Among 11 crystals of three elements, we look for one whose band gap lies within 0.20 eV of 5.20 eV. The calculations use VASP 6.6.1 at the PBE0 level, one candidate at a time. All structures were first relaxed with PBEsol and then used unchanged in the calculations.

The candidates, with their known values of mean atomic mass, are as follows.

```
candidate         structure  mean atomic mass (u)
ScTaO4                I-4m2                  48.3
Na4TeO5                 P-1                  30.0
AlGaO3                  R-3                  28.9
Zn6TeS5                P31m                  56.7
Zn2TeSe              Pmn2_1                  84.3
CuInS2                 P3m1                  60.6
MgTiO3     cubic perovskite                  24.0
AlIn3As4              P-43m                  83.9
Li5BrCl4               R-3m                  25.6
AlInO3             P6_3/mmc                  38.0
YAlO3                  P3m1                  32.8
```

The choice of candidate is guided by earlier results for crystals of three elements: in these, the mean atomic mass and band gap mostly move in opposite directions, so a higher mean atomic mass points to a smaller band gap.

1. The first candidate is ScTaO4, with a calculated band gap of 4.91 eV.
2. Since the value is too low, AlInO3 is tried next because of its lower mean atomic mass of 38.0 u. Its result is 4.75 eV.
3. This goes against expectation: AlInO3 brings the value further from the target, so factors other than the mean atomic mass play a part. The search proceeds. As the value falls short of the target, a crystal with a lower mean atomic mass is chosen next. This is YAlO3, at 32.8 u, and the result is 5.28 eV.

With this result inside the tolerance, the crystal sought has been found.